Question: at which biaxial strain in the (110) plane does the strain normal to the plane of MoSi2 (I4/mmm) reach 0.3 %, within 0.1 %? Calculations with MACE-MPA-0 in MACE 0.3.16 answer it. Runs are available only at -1.5, -0.75, +0.75 and +1.5 %.

Starting at +0.75 % gives -0.3 %.

The value is too low, and a crystal that is stretched in a plane usually gets thinner across it. So -0.75 % comes next. It gives 0.3 %. This is within the tolerance. The search ends.